### Screening crystals that contain arsenic for a target density

Out of 11 crystals that contain arsenic, I wanted one whose density came to 4.295 g/cm³ within 0.080 g/cm³. I ran r2SCAN calculations in VASP 6.6.1, one candidate after another.

Each candidate's mean atomic mass was known in advance and is given here.

```
candidate,mean atomic mass (u)
MnPtAs (P4_2/mmc),108.3
Mg2AsBr (R3m),50.9
ScInAsN (P3m1),62.2
GaIn6As6P (R3m),88.5
Al2Ga4As3N3 (P3m1),50.0
Sn2AsP (R3m),85.8
La2AsN (Imma),91.7
Al5Ga3As8 (P1),59.0
GaIn4AsP4 (R3m),72.8
GaIn2SbAs2 (P3m1),95.2
CsCu4As3 (P4/mmm),76.5
```

For crystals that contain arsenic, a higher mean atomic mass had mostly gone with a higher density in earlier results. I chose candidates with that in mind.

The search began with GaIn4AsP4, for which I got 4.802 g/cm³. The result was above the target, so the next candidate needed a lower mean atomic mass. I chose ScInAsN (62.2 u), which gave 5.026 g/cm³. The step to ScInAsN led away from the target, against expectation, so the mean atomic mass did not tell the whole story. The search continued. Since the value was too high, I went for Mg2AsBr, with a lower mean atomic mass of 50.9 u. It came out at 2.941 g/cm³. The last two points, on a straight line, pointed to a mean atomic mass of about 58.2 u. Among the remaining crystals, Al5Ga3As8 with 59.0 u was closest. It gave 4.289 g/cm³. With this crystal inside the tolerance, the search was complete after four runs.